### Selecting among crystals of space group Pm by their volume per atom

The question here is which of 14 crystals of space group Pm has a volume per atom of 14.11 Å³ to within 0.20 Å³. We calculate the volume per atom candidate by candidate with rSCAN, using VASP 6.6.1. The mean atomic mass is already known for every candidate and is listed below.

```
candidate    mean atomic mass (u)
Ag3Ir3W4Mo2                   152
Ti2SnPb3O9                     65
HfTi3Si3Ge                     60
NiCu2Sn                        76
Al2GaInN4                      37
Al5CuRh2                       51
WMoSbAsP2                      90
ScAlIn2N4                      45
Pt4SiGe3                      128
Al3Ga3In2N8                    39
ScGaIn2N4                      50
Ga3In2Sb3N8                    57
AlGaIn2N4                      48
YGaIn2N4                       56
```

Earlier results for crystals of space group Pm show that those with a higher mean atomic mass mostly have a larger volume per atom, and we use this to guide the choice among them.

First in line is WMoSbAsP2. Its volume per atom is 17.00 Å³. The result exceeds the target, which points to a lower mean atomic mass. We therefore take Al2GaInN4 (37 u) and obtain 11.81 Å³. Drawing a straight line through the last two points, we expect the target at a mean atomic mass of roughly 60 u. HfTi3Si3Ge, at 60 u, is the nearest of those remaining and gives 15.61 Å³. Following a straight line through the previous two results, the target lies at a mean atomic mass of about 51 u. We therefore take Al5CuRh2, whose mean atomic mass of 51 u is closest among the rest, and obtain 13.99 Å³. This meets the target of 14.11 Å³ within the tolerance, so the search ends with this crystal.